For ScInN2 (R-3m), we look for the biaxial strain in the (0001) plane that brings the volume per atom to 12.69 Å³, within 0.03 Å³. Each run uses MACE-MPA-0 in MACE. Here the calculations cover -1, 0, +1 and +2 % and no other settings.

We start at 0 % and get 12.32 Å³. Right now we are too low. Here the physics helps: stretching a crystal usually gives it more volume. That points us to +1 %, which gives 12.51 Å³. We take a linear estimate through the last two runs: about +1.9 %. The nearest available setting, +2 %, gives 12.69 Å³. We now hit 12.69 Å³ within the tolerance, which finishes the search after three runs.